Solution: choosing among crystals of space group P3m1 by minimum direct gap

Problem: which of 16 crystals of space group P3m1 has a minimum direct gap of 3.50 eV, to within 0.10 eV? We calculate the minimum direct gap with LDA in ABINIT, one candidate at a time. Before the calculations, all structures were relaxed with a different method, PBEsol. The table lists the mean atomic mass of the candidates, which is known in advance.

```
candidate  mean atomic mass (u)
Al4SbAs3                  56.81
MgCdTeSe                  85.82
SiC3                      16.03
ScAl4BN6                  20.64
AlB2N3                    15.10
ZnCdTeSe                  96.09
ZnCd2Se3                  87.85
Ca2SbCl                   59.34
MgZnSeS                   50.18
HfSi5C6                   32.58
ZnCd2Te3                 112.17
MgZnO2                    30.42
Al2GaAsP2                 43.43
TiSi5C6                   21.70
Pb2SeS                   131.36
GaAlN2                    31.18
```

For crystals of space group P3m1, earlier results suggest a simple rule: a higher mean atomic mass usually means a smaller minimum direct gap. We let this rule steer the search.

The first calculation, for HfSi5C6, gives 1.08 eV.

As the value falls short of the target, the next candidate is chosen with a lower mean atomic mass. This is SiC3 (16.03 u), which yields 3.53 eV.

The search ends here, since this is the crystal we wanted.